Which pressure gives RbBr (rock salt) the wanted Grüneisen parameter

The task is to find the pressure that gives RbBr (rock salt) a Grüneisen parameter of 1.54 within 0.03. Each run is a PET-OMAD-S calculation in UPET. Calculations can only be done at 0, 1.5, 3 and 4.5 GPa.

I started at 0 GPa, which gives 1.67. The opening run was at the limit of the settings and gave too high a value. All other settings are therefore on the same side, and 3 GPa came next. It returned 1.39.

A straight line through the last two runs reaches the target at about 1.4 GPa. The nearest available setting is 1.5 GPa, which gives 1.54. With this result inside the tolerance, the search is complete after three runs.